The question considered here is the strain along [0001] under uniaxial stress at which Au5Sn (R32) attains a volume per atom of 18.426 Å³, with a tolerance of 0.005 Å³. Calculations with r2SCAN, carried out in the unnamed code, are used to answer it. Calculations are available only at -0.75, 0, +0.75 and +1.5 %.

A first calculation at -0.75 % yields 18.360 Å³. Stretching a crystal usually gives it more volume, as is known. As the value so far is too low, the search continues with +0.75 %, which produces 18.423 Å³. The result meets the target of 18.426 Å³ within the tolerance, so the search stops after two runs.